Which of these 13 crystals that contain gallium has a band gap of 1.554 eV, within 0.100 eV? We find out by calculating band gap for one candidate after another with PW91 in PySCF. For the structures, we started from ones relaxed with PBEsol. We already have the mean atomic mass for every candidate, listed below.

```json
[
  {"candidate": "Sr2TaGaO6", "structure": "Fm-3m", "mean atomic mass (u)": 52.2},
  {"candidate": "Sc2GaN3", "structure": "P-3m1", "mean atomic mass (u)": 33.6},
  {"candidate": "GaAlAs2", "structure": "P-4m2", "mean atomic mass (u)": 61.6},
  {"candidate": "GaCuTe2", "structure": "I-42d", "mean atomic mass (u)": 97.1},
  {"candidate": "GaAlP2", "structure": "P-4m2", "mean atomic mass (u)": 39.7},
  {"candidate": "Ga3AlAs4", "structure": "P3m1", "mean atomic mass (u)": 67.0},
  {"candidate": "Ga2SbAs", "structure": "P-4m2", "mean atomic mass (u)": 84.0},
  {"candidate": "AlGa3P4", "structure": "P3m1", "mean atomic mass (u)": 45.0},
  {"candidate": "GaAlSb2", "structure": "P-4m2", "mean atomic mass (u)": 85.1},
  {"candidate": "YGaP2", "structure": "P3m1", "mean atomic mass (u)": 55.1},
  {"candidate": "GaAlN2", "structure": "P-4m2", "mean atomic mass (u)": 31.2},
  {"candidate": "Ga3AlN4", "structure": "P3m1", "mean atomic mass (u)": 36.5},
  {"candidate": "Ga2In2SbAs3", "structure": "Pmm2", "mean atomic mass (u)": 89.5}
]
```

Earlier results for crystals that contain gallium show that those with a higher mean atomic mass mostly have a smaller band gap. We can use that to guide the choice.

We begin with AlGa3P4 and get a band gap of 1.434 eV. This is too low. A crystal with a lower mean atomic mass is next. This is GaAlP2, with a mean atomic mass of 39.7 u. It gives 1.602 eV. That's within the tolerance of the target, so we have found our crystal.